### Locating a prescribed electron affinity within a set of films with (10-10) faces that contain carbon

Among 9 films with (10-10) faces that contain carbon, the aim is to find one with an electron affinity of 1.77 eV, within 0.10 eV. The electron affinity is calculated with PBEsol in Quantum ESPRESSO, one candidate at a time. Earlier calculations give the band gap of each candidate. The values are listed below.

| candidate | crystal structure | film | band gap (eV) |
|---|---|---|---|
| ZrSiC2(10-10) | P6_3mc | 14.2 Å | 0.241 |
| HfTiC2(10-10) | R-3m | 3.6 Å | 0.419 |
| SiC(10-10) | wurtzite | 5.3 Å, H-capped | 3.275 |
| ZrHfC2(10-10) | R-3m | 3.8 Å | 0.382 |
| GeC(10-10) | wurtzite | 8.4 Å, H-capped | 2.627 |
| VInC2(10-10) | P6_3mc | 5.9 Å | 0.241 |
| TaSiC2(10-10) | P6_3mc | 5.5 Å | 0.174 |
| BaP2C(10-10) | R-3m | 4.5 Å | 1.245 |
| NbSiC2(10-10) | P6_3mc | 5.5 Å | 0.157 |

Earlier work on films with (10-10) faces that contain carbon links the band gap to the electron affinity inversely. Where the band gap is larger, the electron affinity mostly falls. This guides the selection.

For the first candidate, TaSiC2(10-10), the electron affinity is 5.00 eV. The target lies below this value. The next crystal should have a larger band gap, and SiC(10-10), at 3.275 eV, is chosen. Its result is 1.78 eV. This crystal meets the target of 1.77 eV within the tolerance. Two runs were needed in total.